### Finding the strain along [0001] under uniaxial stress at which InAlN2 (P3m1) has a given uniaxial stress

We want the uniaxial stress of InAlN2 (P3m1) to be 3.34 GPa, within 0.70 GPa. The question is which strain along [0001] under uniaxial stress gives this. Calculations with MACE-MPA-0 in MACE 0.3.16 answer it. The allowed settings are -3, -1.5, +1.5 and +3 %. We cannot run a calculation at any other setting.

At +3 %, the first calculation gives 7.74 GPa. The value so far is too high. We know that more stretching needs more tensile stress. So the next setting is -1.5 %, on the side this points to. It gives -3.65 GPa. A linear estimate from the last two runs gives about +1.3 %. The nearest available setting is +1.5 %. There we get 3.81 GPa. This value is close enough to the target of 3.34 GPa. The search stops here.